The aim is to find which of 12 crystals that contain titanium has a density of 5.476 g/cm³, within 0.300 g/cm³. The density is calculated with PBE in the unnamed code, one candidate at a time. For all candidates, the mean atomic mass is available in advance, as shown below.

```
candidate  structure  mean atomic mass (u)
Ti3Ta5        P4/mmm                 131.0
TiTa3Ge8        C222                  97.6
TiNi3C         Pm-3m                  47.2
SrTiTe2         R-3m                  97.7
Ti4Ta           Fmmm                  74.5
TiMo3Si8      P4/mmm                  46.7
BaTiO3        P6/mmm                  46.6
Ti2W3           R-3m                 129.5
TiTaAlWC4         P1                  61.0
TiAl2N3         P3m1                  24.0
Ti3Al3Cu2     P4/mmm                  44.0
TiAl         WC type                  37.4
```

Earlier results for crystals that contain titanium indicate that the mean atomic mass and the density mostly rise together. Candidates with a higher mean atomic mass are therefore expected to have a higher density. Starting with TiNi3C, the search obtains a density of 7.053 g/cm³. The value exceeds the target. The next choice is TiAl, which has a lower mean atomic mass of 37.4 u, and the calculation gives 3.719 g/cm³. The last two results, joined by a straight line, indicate a mean atomic mass of about 42.6 u. The next candidate is therefore Ti3Al3Cu2, whose mean atomic mass of 44.0 u is closest, and the calculation gives 4.866 g/cm³. A linear estimate from the last two results suggests a mean atomic mass of roughly 47.5 u. The closest remaining candidate is TiMo3Si8 (46.7 u), which yields 5.653 g/cm³. That result is within the tolerance, so this is the crystal that was sought.